Here is our question. At which share of Ga replaced by Al does the volume per atom of GaN (zinc blende) reach 10.9 Å³, within 0.1 Å³? We answer it with SevenNet-l3i5+D3(BJ) calculations in SevenNet. Keep in mind that only a few settings are available. They are 0, 25, 50, 75 and 100 %.

At 75 %, the first calculation yields 10.7 Å³. This value is too low. One run does not tell us which way to go. So we make a second run at 50 %, which gives 10.9 Å³. This result is within the tolerance. No more runs are needed.